At what share of As replaced by P does LiZnAs (half-Heusler) have a shear modulus of 41.07 GPa, to within 0.60 GPa? I find out with calculations in UPET, using PET-OMAD-S. Calculations can be done at 0, 25, 50, 75 and 100 % and at no other settings.

I start at 50 % and obtain 47.07 GPa. That is too high, and one run does not show which way to go, so I make a second run at 25 %. It gives 44.05 GPa.

A linear estimate from the last two runs puts the target near 0 %. I run at 0 %, the closest available setting, and get 41.46 GPa. With 41.46 GPa at 0 %, the target of 41.07 GPa is met. The search took three runs.